The task was to identify which of 14 crystals that contain oxygen has an elastic constant C11 of 244.16 GPa within 10.00 GPa. The elastic constant C11 was computed successively for individual candidates with MACE-MPA-0 in MACE.

Values of the formation energy from earlier calculations are collected for all candidates in the following table.

| candidate | formation energy (eV/atom) |
|---|---|
| KBa3Ru2O9 (P6_3/mmc) | −1.9615 |
| SrNbAsO6 (P312) | −2.3877 |
| ZnCd4O5 (I4/m) | −1.1853 |
| Ba2LaTi3O8 (P4/mmm) | −3.1625 |
| Ta2InCuO6 (R32) | −2.1353 |
| GeO2 (P3_221) | −1.7903 |
| ZrTi2N2O (I4mm) | −1.9494 |
| NaLuZr2O6 (Fm-3m) | −2.9135 |
| LuScAl2O6 (P4/mmm) | −3.1558 |
| Mg4Bi2O (I4/mmm) | −0.8911 |
| YInO3 (R32) | −2.6723 |
| Mg4Zn3O7 (R-3m) | −2.2346 |
| KTe2O6 (Fd-3m) | −1.3455 |
| Mg3Pb2As2O2 (I4/mmm) | −1.0010 |

Earlier results for crystals that contain oxygen show that those with a higher formation energy mostly have a lower elastic constant C11. This trend was used to guide the choice among the candidates. The first candidate, Mg4Bi2O, gives an elastic constant C11 of 76.79 GPa. The value lies below the target. The next candidate, KBa3Ru2O9, has a lower formation energy of −1.9615 eV/atom and gives 106.30 GPa. Since the result is too low, NaLuZr2O6, whose formation energy is lower at −2.9135 eV/atom, was calculated next, giving 334.53 GPa. A straight line through the two most recent results meets the target at a formation energy near −2.5365 eV/atom. The nearest remaining candidate, YInO3 with −2.6723 eV/atom, gives 239.93 GPa. With the tolerance met, this crystal is identified as the one sought.